**Control of minimum direct gap in SnO (single layer) by biaxial strain in its plane**

At which biaxial strain in its plane does the minimum direct gap of SnO (single layer) reach 2.990 eV, within 0.040 eV? This is answered by calculations with PBEsol in VASP 6.6.1. Calculations are available only at the following settings: 0, +1, +2 and +4 %.

A first calculation at +4 % gives 2.467 eV.

An extreme setting was used first, and the value it produced is below the target. Because no setting lies further out, the search proceeds inward to +2 %, which gives 2.795 eV.

From a linear estimate based on the last two runs, the target should be reached at roughly +0.8 %. The nearest available setting is +1 %, so the next run is made there. It gives 2.984 eV.

This meets the target of 2.990 eV within the tolerance. The search is complete.